To find the share of Zn replaced by Cd at which MgZn2TeSe2 (Cmc2_1) has a density of 4.877 g/cm³ (within 0.010 g/cm³), I ran r2SCAN calculations in VASP. Calculations can only be done at 0, 25, 50, 75 and 100 %.

A first calculation at 100 % returns 4.943 g/cm³. The opening run was at the limit of the settings and gave too high a value. All other settings are therefore on the same side, and 50 % came next. It returned 4.849 g/cm³. From the last two runs, a linear estimate lands at about 65 %. At 75 %, the closest setting available, the result is 4.897 g/cm³. The target of 4.877 g/cm³ lies between the results for the neighbouring settings 50 % and 75 %, but neither is within the tolerance. The closer one is 75 %, at 4.897 g/cm³. A straight line between the two results reaches the target at about 65 %.